Here we have 12 crystals that contain ruthenium, and we look for one with a volume per atom of 13.8 Å³, within 0.2 Å³. The volume per atom is calculated for one candidate at a time with AM05 in VASP. We already have the mean atomic mass for all candidates, as listed here:

| candidate | structure | mean atomic mass (u) |
|---|---|---|
| PdRuSi4 | P4/mmm | 53.3 |
| NbAlNiRu | P4mm | 69.9 |
| FeRu | R-3m | 78.5 |
| IrRuW2O8 | Cmm2 | 65.7 |
| InCuAgRu | Pmmm | 96.8 |
| FeRu | CsCl type | 78.5 |
| Ta2PtRu | I4/mmm | 164.5 |
| RhRu | C2 | 102.0 |
| HfRu | CsCl type | 139.8 |
| PdRuO2 | R-3m | 59.9 |
| TaNbCoRu5 | Pmm2 | 104.8 |
| IrRuSiGe | P4mm | 98.5 |

Earlier results for crystals that contain ruthenium show that those with a higher mean atomic mass mostly have a larger volume per atom. We use this to guide our choice.

1. We start with FeRu (CsCl type). Its volume per atom comes out as 12.3 Å³.
2. We are below the target, which points to a higher mean atomic mass. The next candidate is RhRu, with a mean atomic mass of 102.0 u, and it gives 13.2 Å³.
3. If we draw a straight line through the last two results, the target falls at a mean atomic mass of about 117.7 u. The closest remaining candidate is TaNbCoRu5 (104.8 u), which gives 13.8 Å³.

So this is the crystal we were looking for, and the search stops here after three runs.